This search looks for the biaxial strain in the (010) plane that brings the mean nearest-neighbour distance of AlGa2P3 (C222) to 2.3926 Å within 0.0020 Å. All runs use GFN1-xTB in tblite. The available settings are -3, -1.5, 0, +1.5 and +3 %, and runs at settings in between are not possible.

At -1.5 %, the first result is 2.3968 Å. Our value at this stage is too high, and stretching a crystal usually moves its atoms apart. The next setting is therefore -3 %, with a result of 2.3849 Å. At this point the search stops with no setting inside the tolerance. For the neighbours -3 % and -1.5 % the results enclose 2.3926 Å, and the nearer one is -1.5 %, with 2.3968 Å. Drawing a straight line between the two results gives about -2.0 % for the target.